The search covers 12 crystals of space group C2/m and stops at one whose formation energy is -0.83 eV/atom, within 0.09 eV/atom. Calculations use SevenNet-0 in SevenNet 0.13.0, one candidate per run.

Earlier calculations provide the mean nearest-neighbour distance for the candidates as follows.

| candidate | mean nearest-neighbour distance (Å) |
|---|---|
| Zr6CuAu2 | 2.964 |
| Zr2Hf3N5 | 2.253 |
| ZnSiO3 | 1.776 |
| Mg5ZnO6 | 2.123 |
| Ti2NbN3 | 2.134 |
| AlWS4 | 2.312 |
| Zn4Te2SeS | 2.699 |
| Li2VCoS4 | 2.393 |
| AlGaS3 | 2.321 |
| Sr2ZrPbO6 | 2.204 |
| SrYbMg4Bi4 | 3.036 |
| Zr3Hf2O10 | 2.205 |

Among crystals of space group C2/m, a larger mean nearest-neighbour distance mostly goes with a higher formation energy, according to earlier results. This guides the choice of candidates. The first run, for SrYbMg4Bi4, yields a formation energy of -0.55 eV/atom. The result is too high, so the next candidate has a smaller mean nearest-neighbour distance: Zr6CuAu2, with 2.964 Å. It gives -0.31 eV/atom. The result for Zr6CuAu2 moved away from the target, against the rule of thumb, so mean nearest-neighbour distance is not all that counts. The search continues. With the value too high, Li2VCoS4 follows, with a smaller mean nearest-neighbour distance of 2.393 Å. It yields -0.89 eV/atom. The result for Li2VCoS4, -0.89 eV/atom, lies within the tolerance, and the search stops after three runs.